Calculations with LDA in CP2K serve to find the biaxial strain in the (001) plane at which the density of TiNi (P4/nmm) equals 6.835 g/cm³ within 0.010 g/cm³. Calculations are available only at 0, +1, +2 and +3 %.

The search starts at 0 %, which gives 6.977 g/cm³. Since stretching a crystal usually lowers its density and the present value is too high, +1 % is the natural next setting. It yields 6.906 g/cm³.

Drawn through the last two runs, a straight line meets the target at about +2.0 %. The next run is at +2 %, the nearest setting, and gives 6.832 g/cm³. With this value inside the tolerance, no further runs are needed.